## Matching a required effective hole mass within a set of crystals of space group P-3m1

Calculations with GLLB-SC in GPAW were run on one candidate at a time to find which of 11 crystals of space group P-3m1 had an effective hole mass of 0.24 mₑ, within 0.02 mₑ. These calculations started from structures that had already been relaxed with PBEsol.

Earlier calculations had already given band gap for every candidate. These values are listed below.

| candidate | band gap (eV) |
|---|---|
| SrZn2P2 | 1.5 |
| BaCa2Sb2 | 2.4 |
| SrPb2F6 | 7.7 |
| CaMg2Bi2 | 1.4 |
| Sc2GaN3 | 2.3 |
| Pb2SeS | 2.2 |
| ScAgSe2 | 1.5 |
| MgAl2C2 | 3.1 |
| CaMg2Sb2 | 1.7 |
| CaCd2P2 | 1.9 |
| BaCa2S3 | 4.0 |

Among crystals of space group P-3m1, a larger band gap had mostly gone with a larger effective hole mass in earlier results, and the choice was guided by this.

CaMg2Bi2 was calculated first and gave 0.17 mₑ.

Being too low, the value called for a crystal with a larger band gap. SrZn2P2, at 1.5 eV, was chosen and gave 0.25 mₑ.

The tolerance was met with this crystal, and the search ended.